Screening crystals of space group I4_1/a to match a target band gap

In this example we had 11 crystals of space group I4_1/a and wanted to find one with a band gap of 4.8 eV, within 0.2 eV. We calculated the band gap with r2SCAN in VASP, one candidate at a time.

We began by looking up the mean nearest-neighbour distance of each candidate, which earlier calculations had already provided. These values are collected here.

| candidate | mean nearest-neighbour distance (Å) |
|---|---|
| CaWS4 | 2.3255 |
| SrMoS4 | 2.3417 |
| MoPbO4 | 1.9184 |
| KTcO4 | 1.8889 |
| ZrSiO4 | 1.7338 |
| Au2PbO4 | 2.1027 |
| ZrHfO4 | 2.0518 |
| CaNi2O4 | 1.9050 |
| CaWSe4 | 2.4495 |
| SrMoO4 | 1.9120 |
| SrMoSe4 | 2.4681 |

Among crystals of space group I4_1/a, a larger mean nearest-neighbour distance had mostly gone together with a smaller band gap in earlier results. This pattern helped us decide which candidate to try. Our first calculation was for SrMoS4, which gave 1.0 eV. This was too low, so next we chose a crystal with a smaller mean nearest-neighbour distance: ZrSiO4, whose mean nearest-neighbour distance is 1.7338 Å. It gave 4.7 eV. ZrSiO4 met the target with 4.7 eV. This took two runs in total.